## Reaching a target ionisation energy in PtSnSe4 (single layer) by varying the biaxial strain in its plane

Which biaxial strain in its plane gives PtSnSe4 (single layer) an ionisation energy of 5.616 eV, within 0.020 eV? We find out by calculation with PBE in GPAW 26.7.0. Only the settings -3, -1.5, 0, +1.5 and +3 % are open to us.

The starting point is 0 %. There the value is 5.510 eV. The value lies below the target. One point does not fix the direction. So we try -3 % next, which gives 5.280 eV.

Fitting a straight line to the last two runs gives about +1.4 %. So the next run is at +1.5 %. It gives 5.612 eV. The target was 5.616 eV. This result lies within the tolerance, so we stop after three runs.

The runs above are summarized in the table below. They appear in the order in which they were made.

| strain (%) | ionisation energy (eV) |
|---|---|
| 0 | 5.510 |
| -3 | 5.280 |
| 1.5 | 5.612 |